**Which number of layers gives MoSe2 (R3m) the minimum direct gap we want**

This search looks for the number of layers that gives MoSe2 (R3m) a minimum direct gap of 1.332 eV, within 0.010 eV. All runs use PBE+D3(BJ) in VASP. Runs can only be done at the following settings: 1, 2, 3 and 4 layers.

The first result, at 2 layers, is 1.482 eV. The value is too high, but one run does not show the direction. We try 1 layer next and get 1.556 eV.

Wrong direction. We go to the other side instead, at 3 layers, and get 1.409 eV. We are closer but not yet there, so the next run goes further, to 4 layers. It gives 1.336 eV. The target of 1.332 eV is met within the tolerance, and the search ends here.

Below is the complete run log for this search, in the order the runs were made.

| layers | minimum direct gap (eV) |
|---|---|
| 2 | 1.482 |
| 1 | 1.556 |
| 3 | 1.409 |
| 4 | 1.336 |